Which of 13 crystals of two elements has an effective hole mass of 0.51 mₑ, within 0.02 mₑ? The effective hole mass is calculated with LDA in VASP 6.6.1, one candidate at a time.

The band gap of each candidate is known from earlier calculations:

| candidate | structure | band gap (eV) |
|---|---|---|
| Cu2O | Pn-3m | 0.686 |
| MoSe2 | P6_3/mmc | 0.706 |
| ZnO | wurtzite | 0.787 |
| Na3Sb | P6_3/mmc | 0.507 |
| AlP | wurtzite | 1.795 |
| SiC3 | Fmm2 | 0.610 |
| CuH | wurtzite | 0.587 |
| BP | wurtzite | 0.804 |
| BP | zinc blende | 1.161 |
| BN | R3m | 3.914 |
| Al2Se3 | R-3c | 1.319 |
| ZrO2 | fluorite | 3.323 |
| CdI2 | P6_3mc | 1.981 |

The band gap serves as a guide here, since earlier results for crystals of two elements show that a larger band gap mostly comes with a larger effective hole mass.

We start with Na3Sb and obtain 0.20 mₑ. The result is below the target. We move to a larger band gap and take CdI2 (1.981 eV), which gives 0.64 mₑ. The linear estimate is a band gap of about 1.546 eV. Of the remaining candidates, Al2Se3 comes closest with 1.319 eV, and it gives 0.49 mₑ. It meets the target 0.51 mₑ, and the search ends with this crystal.